This search looks for the biaxial strain in the (001) plane that brings the volume per atom of Hf2Nb2CrN5 (I4/mmm) to 10.727 Å³ within 0.040 Å³. All runs use PBEsol in VASP 6.6.1. The available settings were limited to -2.4, -1.2, 0, +1.2 and +2.4 %.

Starting at -2.4 %, the calculation gives 10.195 Å³. The value so far is too low. Since stretching a crystal usually gives it more volume, the next setting is 0 %, which gives 10.540 Å³. From a linear estimate through the last two runs, the target lies near +1.3 %, so the next run is at +1.2 %, the closest setting available. It gives 10.725 Å³. This is within the tolerance, and the search ends after three runs.